### Selecting a crystal from crystals of space group I-4m2 by its band gap

Which of 16 crystals of space group I-4m2 has a band gap of 0.949 eV, within 0.100 eV? The band gap is calculated for one candidate at a time with rSCAN in GPAW 26.7.0. The calculations start from structures that were relaxed earlier with PBEsol.

The mean atomic mass of each candidate is already known and is listed below.

```
candidate   mean atomic mass (u)
AlGa2P3                    43.23
GaIn2AsP2                  72.71
HfTiSiGeO8                 37.92
Al2InAsP2                  50.94
NbAl2Ru                    61.98
AlGa2Sb2P                  73.49
AlGa2Sb3                   88.62
WMoN                       97.93
Al2InSb2As                 81.20
NaLu2AgO4                  68.10
LaTaO4                     63.98
HfSi2SnO8                  40.11
AlB2AsP2                   30.91
Lu2H2C                     72.79
Y2AsPO8                    34.31
AlGa2As3                   65.20
```

Among crystals of space group I-4m2, a higher mean atomic mass has mostly gone with a smaller band gap in earlier results. This trend guides the choice of candidates. The first candidate is HfSi2SnO8, with a calculated band gap of 3.641 eV. Because the value is too high, the search turns to Al2InSb2As, which has a higher mean atomic mass (81.20 u). The calculation gives 0.781 eV. By a straight line through the two latest results, the target lies near a mean atomic mass of 78.79 u. So next is AlGa2Sb2P, at 73.49 u: 0.775 eV. The value for AlGa2Sb2P went in the wrong direction, despite what the mean atomic mass suggested. The mean atomic mass alone does not fix the result, so the search carries on. To bring the value up, the next candidate should have a lower mean atomic mass. The choice is GaIn2AsP2, at 72.71 u, which gives 0.880 eV. At 0.880 eV, the value for GaIn2AsP2 is within the tolerance. The search is complete after four runs.